Calculations with PBEsol in GPAW are used to find which of 9 crystals of space group Pc that contain oxygen reaches a band gap of 3.75 eV, within 0.10 eV. We go through the candidates one by one. The crystal structures were relaxed beforehand with r2SCAN, a different method from the one used for these values.

The table below gives the mean atomic mass of each candidate, which is known in advance.

| candidate | mean atomic mass (u) |
|---|---|
| HfWO4 | 71 |
| TiWO4 | 49 |
| WMoO6 | 47 |
| Sc3InO6 | 35 |
| SiGeO4 | 27 |
| ZrHfO4 | 56 |
| ZrWO4 | 57 |
| SnSiO4 | 35 |
| ScIn3O6 | 49 |

A trend from earlier results guides the choice. Among crystals of space group Pc that contain oxygen, those whose mean atomic mass is higher mostly have a band gap that is smaller.

The first candidate is ScIn3O6, which gives 1.85 eV. Too low. To bring the value up, we move to a lower mean atomic mass. The next candidate is Sc3InO6 with 35 u, and it gives 3.74 eV. We are now within the tolerance, so this is the crystal the search was meant to find.